**Finding a crystal with a given electron affinity among films that contain chlorine**

In this example we search among 11 films that contain chlorine. The goal is an electron affinity of 3.12 eV, within 0.09 eV. We run PBE calculations in GPAW 26.7.0, one candidate after another. Before these calculations, the structures were relaxed. The method used for that step was PBEsol.

Before we start, let us look at what is known. Earlier calculations provide the band gap of each candidate. The table lists them.

```
candidate           crystal structure                               film  band gap (eV)
Cs2HfCl6(110)                   Fm-3m                             10.9 Å           4.10
Mg2AsCl(11-20)                    R3m                             10.9 Å           0.80
Al2Ga2SbP2Cl3(100)                  –            10 Å, Sb at the surface           1.35
Ge4Cl(111)                          –  13 Å, H-capped, Cl at the surface           0.27
Ag2BrCl(11-20)                   R-3m                              7.9 Å           1.05
LiAgCl2(11-20)                   R-3m                              3.7 Å           3.97
SrCl2(010)                       Pnnm                             13.3 Å           5.11
NaAgCl2(110)                   P4/mmm                             11.0 Å           1.49
Cu2BrCl(010)                   Pmc2_1                             19.9 Å           0.87
Na5Br2Cl3(001)                   C2/m                             12.8 Å           4.50
Na3YCl6(11-20)                    R-3                             14.1 Å           4.45
```

Earlier results for films that contain chlorine show a trend. Those with a larger band gap mostly have a smaller electron affinity. We use this to guide our choice.

Let us begin with Ag2BrCl(11-20). Its electron affinity is 4.56 eV.

The target is lower than this. We move to a crystal with a larger band gap. That is LiAgCl2(11-20), at 3.97 eV. The result is 3.12 eV.

This is the crystal we were looking for. The search stops here.